We have 10 niobium-doped crystals that contain carbon. We want one with a substitution energy of 0.797 eV, give or take 0.060 eV. Each candidate is calculated in turn with MACE-MPA-0 in MACE. Previous calculations already give one property for each candidate. That property is the distance to the site's neighbours. The table shows it.

```json
[
  {"candidate": "Ti3Ta3Al2C4", "crystal structure": "P3m1", "defect": "Nb-doped, cell of 48 atoms", "mean distance to neighbours (Å)": 2.16},
  {"candidate": "HfSiC2", "crystal structure": "Cm", "defect": "Nb-doped, −1.5% biaxial strain in the (11-20) plane, cell of 32 atoms", "mean distance to neighbours (Å)": 2.05},
  {"candidate": "TaVC2", "crystal structure": "R-3m", "defect": "Nb-doped, cell of 28 atoms", "mean distance to neighbours (Å)": 2.22},
  {"candidate": "TiTaC2", "crystal structure": "P4/mmm", "defect": "Nb-doped, cell of 32 atoms", "mean distance to neighbours (Å)": 2.24},
  {"candidate": "Hf2TiCN2", "crystal structure": "P-3m1", "defect": "Nb-doped, cell of 24 atoms", "mean distance to neighbours (Å)": 2.27},
  {"candidate": "WMo2C3", "crystal structure": "P-6m2", "defect": "Nb-doped, cell of 24 atoms", "mean distance to neighbours (Å)": 2.24},
  {"candidate": "HfTi3CN3", "crystal structure": "R3m", "defect": "Nb-doped, +4.5% biaxial strain in the (0001) plane, cell of 32 atoms", "mean distance to neighbours (Å)": 2.24},
  {"candidate": "MoSiC2", "crystal structure": "P-4m2", "defect": "Nb-doped, cell of 32 atoms", "mean distance to neighbours (Å)": 2.11},
  {"candidate": "Ti3AlC", "crystal structure": "Pm-3m", "defect": "Nb-doped, cell of 40 atoms", "mean distance to neighbours (Å)": 2.13},
  {"candidate": "ZrWC2", "crystal structure": "R-3m", "defect": "Nb-doped, cell of 28 atoms", "mean distance to neighbours (Å)": 2.28}
]
```

Earlier results for niobium-doped crystals that contain carbon show a trend. Those with a larger distance to the site's neighbours mostly have a higher substitution energy. We use this to guide the choice.

1. Starting with Nb-doped Ti3Ta3Al2C4, we obtain 0.475 eV.
2. The last result is too low. So the next candidate has a larger distance to the site's neighbours: Nb-doped TaVC2, at 2.22 Å. It gives 0.288 eV.
3. This goes against the rule of thumb: Nb-doped TaVC2 lies further from the target. The distance to the site's neighbours alone does not decide the outcome. We go on. We are below the target. We pick a crystal with a larger distance to the site's neighbours. That is Nb-doped ZrWC2, with 2.28 Å, and it gives 0.956 eV.
4. The linear estimate from the last two results is a distance to the site's neighbours of about 2.27 Å. Among the remaining candidates, Nb-doped Hf2TiCN2 is nearest, with 2.27 Å. The result is 1.351 eV.
5. The result for Nb-doped Hf2TiCN2 moved away from the target, against the rule of thumb. So the distance to the site's neighbours is not all that counts. The search continues. We are above the target. We pick a crystal with a smaller distance to the site's neighbours. That is Nb-doped TiTaC2, with 2.24 Å, and it gives 0.767 eV.

The target was 0.797 eV. This crystal meets it, so the search stops here.